The question here concerns VO2 (rutile): what thickness of a film with (100) faces brings its work function to 5.525 eV, give or take 0.010 eV? Calculations with PBE, carried out in VASP 6.6.1, provide the answer. The settings available for the runs are limited to 4.6, 6.9, 9.2 and 11.5 Å.

The search opens with a run at 6.9 Å, and the result is 5.787 eV.

This is too high, and a single run does not tell us which way to move, so a second run is made at 4.6 Å. It gives 5.531 eV.

This lies within the tolerance of the target, so the search ends here.